# Biaxial strain in the (001) plane required for a specified density in AgAuS (Cmcm)

The task is to determine the biaxial strain in the (001) plane that brings the density of AgAuS (Cmcm) to 9.392 g/cm³ within 0.007 g/cm³. All runs use PBEsol in VASP 6.6.1. Runs are available only at the following settings: -0.75, 0, +0.75 and +1.5 %.

The search starts at -0.75 %, which gives 9.410 g/cm³.

The current value is too high. Since stretching a crystal usually lowers its density, the next run uses 0 %. It gives 9.377 g/cm³.

The results for the adjacent settings -0.75 % and 0 % enclose 9.392 g/cm³, yet each lies outside the tolerance. The closest result belongs to 0 % and amounts to 9.377 g/cm³. Joining the two results by a straight line gives an estimate of about -0.34 % for the target.